### Setting the mean nearest-neighbour distance of Si3GeC4 (Pmm2) by biaxial strain in the (001) plane

This section determines the biaxial strain in the (001) plane at which Si3GeC4 (Pmm2) has a mean nearest-neighbour distance of 1.863 Å, within 0.001 Å, using r2SCAN+rVV10 in VASP 6.6.1. At present, runs can be set up at -3, -2, -1 and 0 % only.

The first run, at 0 %, gives 1.868 Å. Because stretching a crystal usually moves its atoms apart, a value that is too high calls for a move toward -1 %. The run there gives 1.863 Å. Since the result falls within the tolerance of the target, the search ends.